I want to find the share of Ge replaced by Si at which Ge2Sn3 (Cm) has a lattice parameter b of 4.4042 Å, within 0.0030 Å. For this, I run r2SCAN calculations in VASP 6.6.1. My calculations are restricted to the settings 0, 25, 50, 87.5 and 100 %, so I cannot evaluate any value in between.

I start at 0 %. The result is 4.4234 Å.

25 % is my second choice: the first run sat at one end of the available settings and returned a value that was too high, so the remaining options all lie on one side. The run with 25 % gives 4.4025 Å.

The run at 25 %, with 4.4025 Å, meets the target of 4.4042 Å. The search is finished after two runs.

Interpolating the results, exactly 4.4042 Å corresponds to about 23.0 %.